Here the goal is a volume per atom of 27.53 Å³ for Mg3Sb2 (P-3m1), to within 0.10 Å³, by adjusting the biaxial strain in the (0001) plane. I did the calculations with LAK in VASP. My runs are limited to -3, -1.5, 0, +1.5 and +3 %, with nothing in between.

First I tried 0 %. That gives 26.86 Å³.
At this point the value is too low. Since stretching a crystal usually gives it more volume, I moved to +1.5 %, which gave 27.49 Å³.
That is within the tolerance, so I stopped there.